Here we look for the biaxial strain in the (010) plane at which the density of Cd3PbTe2Se2 (Pm) equals 5.73 g/cm³, within 0.01 g/cm³, based on PBE calculations in Quantum ESPRESSO 7.5. Runs are available only at the following settings: -2.4, -1.6, -0.8 and 0 %.

The first calculation is done at 0 % and comes out at 5.63 g/cm³. At this point the value is too low. We know that stretching a crystal usually lowers its density. Following that, the next choice is -0.8 %, and the result is 5.68 g/cm³. A linear estimate based on the last two runs suggests -1.60 %. Since -1.6 % is the nearest setting available, that is where the next run goes. It gives 5.73 g/cm³. That is within the tolerance, so the search ends here.